Using the unnamed code with r2SCAN, I went through 12 crystals of space group I-4m2 one at a time to find one with a volume per atom of 26.0 Å³, within 0.8 Å³. The candidates, with their mean atomic mass, which is known already:

```
candidate	mean atomic mass (u)
In2AgBiSe2	117.41
Al3Ga2As5	59.50
Cd3Hg2SeS4	94.56
GaIn2Bi3	154.38
SrCuPdGe2	80.57
Sc3Ta2N3O4	50.23
ZrNiRuSi2	61.43
LaTaSiGeO8	45.71
In2CuAsSe2	87.67
MgZn4S5	44.61
AlCuRu2	73.17
Ta2Bi3N3O4	91.24
```

The choice leans on earlier results for crystals of space group I-4m2, where a higher mean atomic mass has mostly meant a larger volume per atom.

I started with GaIn2Bi3, which gives a volume per atom of 36.4 Å³. Too high. Going to a lower mean atomic mass, I picked In2AgBiSe2 (117.41 u), which gives 31.4 Å³. The last two results, joined by a straight line, point to a mean atomic mass of about 77.48 u. Among the candidates left, SrCuPdGe2 is nearest, with 80.57 u, and gives 19.2 Å³. A straight line through the last two results puts the target at a mean atomic mass of about 101.10 u. Among the remaining candidates, Cd3Hg2SeS4 comes nearest, at 94.56 u. It gives 26.3 Å³. That matches the target of 26.0 Å³, and the search is done after four runs.